Which of 14 crystals of two elements has a longitudinal speed of sound of 6.74 km/s within 0.20 km/s is determined by r2SCAN+SOC calculations in the unnamed code, one candidate at a time.

Earlier calculations give the mean nearest-neighbour distance of each candidate, listed below.

| candidate | structure | mean nearest-neighbour distance (Å) |
|---|---|---|
| LuIn3 | Cu3Au type | 3.222 |
| LaIn3 | Cu3Au type | 3.370 |
| AlRu | CsCl type | 2.582 |
| ZrIr3 | Cu3Au type | 2.797 |
| SnSe | rock salt | 3.007 |
| Al2Mo | P6/mmm | 2.586 |
| NbN | rock salt | 2.206 |
| LaPd3 | Cu3Au type | 2.971 |
| TaIr3 | Cu3Au type | 2.756 |
| CuAg | Pmmn | 2.657 |
| NaBi | P4/mmm | 3.421 |
| Si4Ge | C2/m | 2.362 |
| MoO3 | ReO3 type | 1.895 |
| TiPd3 | Cu3Au type | 2.753 |

For crystals of two elements, earlier results show that a larger mean nearest-neighbour distance mostly goes with a lower longitudinal speed of sound, and the choice of candidates follows this.

The longitudinal speed of sound of LaPd3, the first candidate, comes out as 4.22 km/s.

The value is below the target. A candidate with a smaller mean nearest-neighbour distance, Si4Ge at 2.362 Å, gives 7.79 km/s.

A straight line through the last two results puts the target at a mean nearest-neighbour distance of about 2.541 Å. Of those left, AlRu comes nearest (2.582 Å) and gives 6.87 km/s.

The result is within tolerance, and the search ends with this crystal after three runs.